This brief seeks the pressure that brings the density of SnS (rock salt) to 5.36 g/cm³ within 0.02 g/cm³, using r2SCAN in GPAW. Only the following settings can be calculated: 0, 1.5, 3 and 4.5 GPa.

The search starts at 0 GPa, which gives 5.12 g/cm³. 3 GPa is chosen next because the value is too low and pressure raises the density. It gives 5.36 g/cm³. That meets the target of 5.36 g/cm³ within the tolerance, and the search stops after two runs.